**The uniaxial strain along x needed for a set band gap of ZnS (wurtzite)**

Search over uniaxial strain along x for ZnS (wurtzite), target band gap 2.05 eV within 0.01 eV, using PBE in the unnamed code. Choice of setting is restricted to 0, +0.6, +1.2, +1.8, +2.4 and +3 %.

First run at +1.2 %: 2.02 eV. The value is below target. One run does not show which way to go, so +1.8 % is tried next, giving 1.99 eV. By a linear estimate the target lies at about +0.60 %. Next run at +0.6 %, the nearest setting: 2.05 eV. This is within tolerance, and the search ends after three runs.